Finding a match for a given formation energy in crystals that contain titanium

Which of these 13 crystals that contain titanium has a formation energy of -3.01 eV/atom, within 0.10 eV/atom? We calculate the formation energy one candidate at a time, using LDA in GPAW.

Volume per atom for each candidate, known from earlier calculations:

| candidate | structure | volume per atom (Å³) |
|---|---|---|
| Sr2ZrTiO6 | Fm-3m | 12.509 |
| Ti6InPb | P-6m2 | 17.035 |
| TiSi3O8 | Pmmm | 8.397 |
| TiNbO4 | P-42_1m | 10.742 |
| TiRh3 | Cu3Au type | 13.457 |
| ZrTiSi2 | P2_1/m | 15.632 |
| TiSiGe | C2/c | 14.330 |
| TiTe2 | CdI2 type | 24.345 |
| TiB | Pnma | 10.155 |
| TiTaRe2 | Pmmm | 14.970 |
| TiPbO4 | Cmmm | 11.791 |
| Ba2TiTaO6 | P4/mmm | 12.795 |
| Ti2RuMo | Heusler | 14.260 |

Guide for the choice: among crystals that contain titanium, a larger volume per atom has mostly come with a higher formation energy in earlier results.

Run 1 is TiSiGe. The formation energy comes out at -0.58 eV/atom. Too high. Next is a crystal with a smaller volume per atom: TiSi3O8, at 8.397 Å³. It gives -3.08 eV/atom. The target was -3.01 eV/atom. This crystal meets it, so the search stops.